The aim here is to find the share of Y replaced by Ti for which Y2O3 (R-3c) has a mean nearest-neighbour distance of 2.1305 Å, within 0.0100 Å, using PBE calculations in GPAW. Runs are limited to 0, 25, 50, 75 and 100 %, and no intermediate settings are available.

A first calculation is made at 100 % and gives 2.0229 Å. A value that is too low at the outermost setting leaves only one direction for the search. The next run therefore used 75 %, and the value obtained was 2.0344 Å. This step went the right way without reaching the target. Continuing in the same direction to 50 % gives 2.0638 Å. The last step went the right way but not far enough, so the next run is at 25 %, further on. It gives 2.1355 Å. This agrees with the target of 2.1305 Å within the tolerance, and the search ends after four runs. Between the runs, the value 2.1305 Å itself would correspond to roughly 26.7 %.